## Matching an ionisation energy specification within sheets that contain cobalt

This memo reports a search among 10 sheets that contain cobalt for one with an ionisation energy of 6.40 eV, to within 0.05 eV. Candidates are calculated one after another with rev-vdW-DF2 using VASP 6.6.1. For each candidate, the mean nearest-neighbour distance is already known from earlier calculations:

| candidate | form | mean nearest-neighbour distance (Å) |
|---|---|---|
| CoIrCl6 | single layer | 2.2688 |
| CoAs2PCl2 | 2 layers | 2.2309 |
| CoPS3 | 2 layers | 2.1640 |
| CdCoCl4 | single layer | 2.4792 |
| CoNiBr4 | single layer | 2.5361 |
| CoBr2 | parallel, Br over a deeper Br | 2.5666 |
| CoSbS3 | 2 layers | 2.3214 |
| FeCoP2S6 | single layer | 2.1106 |
| CoCl2 | 4 layers | 2.4150 |
| CrCoS2Br2 | single layer | 2.3458 |

For sheets that contain cobalt, earlier results link a larger mean nearest-neighbour distance to a higher ionisation energy in most cases. The choice of candidates follows that trend. CrCoS2Br2 was calculated first and gives 5.93 eV. With the result too low, the search moves to CdCoCl4, whose mean nearest-neighbour distance is 2.4792 Å, a larger value. It yields 6.64 eV. On a linear estimate, the target corresponds to a mean nearest-neighbour distance of about 2.4341 Å. Running CoCl2, the closest remaining candidate at 2.4150 Å, gives 6.38 eV. Target of 6.40 eV met. This crystal is the one the search was after.